This section reports on a search among 10 films with (11-20) faces for one with a surface energy of 0.4 J/m², with a tolerance of 0.1 J/m². Each candidate is calculated in turn with PBEsol in GPAW. The candidates and their mean nearest-neighbour distances, as known from earlier calculations, are summarised below.

```json
[
  {"candidate": "CsLiS(11-20)", "crystal structure": "P6_3/mmc", "film": "6.4 Å", "mean nearest-neighbour distance (Å)": 2.62},
  {"candidate": "BeGeAsP(11-20)", "crystal structure": "R3m", "film": "9.4 Å", "mean nearest-neighbour distance (Å)": 2.22},
  {"candidate": "LiMoC2(11-20)", "crystal structure": "R-3m", "film": "9.2 Å", "mean nearest-neighbour distance (Å)": 2.00},
  {"candidate": "CaAl2Si2(11-20)", "crystal structure": "P-3m1", "film": "4.1 Å", "mean nearest-neighbour distance (Å)": 2.56},
  {"candidate": "AlCoO3(11-20)", "crystal structure": "R-3", "film": "4.8 Å", "mean nearest-neighbour distance (Å)": 1.81},
  {"candidate": "Tl(11-20)", "crystal structure": "hcp", "film": "6.9 Å", "mean nearest-neighbour distance (Å)": 3.20},
  {"candidate": "Si3C(11-20)", "crystal structure": "P3m1", "film": "5.1 Å", "mean nearest-neighbour distance (Å)": 1.97},
  {"candidate": "ZnHgTeSe(11-20)", "crystal structure": "R3m", "film": "6.4 Å", "mean nearest-neighbour distance (Å)": 2.53},
  {"candidate": "WO3(11-20)", "crystal structure": "P6/mmm", "film": "8.6 Å", "mean nearest-neighbour distance (Å)": 1.91},
  {"candidate": "TiCu(11-20)", "crystal structure": "WC type", "film": "4.0 Å", "mean nearest-neighbour distance (Å)": 2.57}
]
```

Earlier results for films with (11-20) faces show that those with a larger mean nearest-neighbour distance mostly have a lower surface energy, and this guides the choice of candidates.

The search started from LiMoC2(11-20), for which the calculated surface energy is 1.3 J/m².

The result lies above the target. Accordingly, CsLiS(11-20) was selected, whose mean nearest-neighbour distance of 2.62 Å is larger. Its calculation yielded 0.4 J/m².

This identifies the crystal sought, and no further candidates need to be examined.